## NbBiC2 (R3m): steering its energy above the bulk with the number of layers

For NbBiC2 (R3m), the goal is an energy above the bulk of 0.601 J/m², with a tolerance of 0.006 J/m². The setting to vary is the number of layers, and each run is a PBE+D3(BJ) calculation in VASP 6.6.1. The available runs cover 1, 2, 3 and 4 layers and nothing in between.

We start at 4 layers and obtain 0.643 J/m². The search began at one boundary of the settings, where the value proved too high. Moving to the only side left, it tries 2 layers and finds 0.598 J/m². With the target reached within the tolerance, no further runs are needed. In total the search took two runs.